## How the biaxial strain in the (010) plane changes the volume per atom of Ga2InSbP2 (Imm2)

We want the volume per atom of Ga2InSbP2 (Imm2) to equal 25.32 Å³, within 0.03 Å³. The setting we vary is the biaxial strain in the (010) plane. Each run is a PBEsol calculation in SIESTA. Only the following settings can be chosen for a run: 0, +0.5, +1 and +1.5 %.

At 0 %, the first calculation yields 24.78 Å³. The current value is too low. Here the physics helps, since stretching a crystal usually gives it more volume. The next setting is therefore +0.5 %. It gives 24.95 Å³. Draw a straight line through the last two runs. It reaches the target at about +1.59 %. The nearest available setting is +1.5 %, which gives 25.32 Å³. This is within the tolerance. So the search stops here.